We look for the biaxial strain in the (001) plane at which Li2SiO3 (Cmc2_1) has a volume per atom of 9.682 Å³ (to within 0.020 Å³), using PBEsol in VASP. Runs can be performed at -3.6, -2.4, -1.2 and 0 %, but not at any intermediate setting.

A first run at 0 % gives 9.827 Å³. Because stretching a crystal usually gives it more volume, a value that is too high points toward -1.2 %. That run gives 9.669 Å³.

That result meets the target of 9.682 Å³ within the tolerance, and we stop after two runs. Between the calculated points, a value of exactly 9.682 Å³ corresponds to about -1.10 %.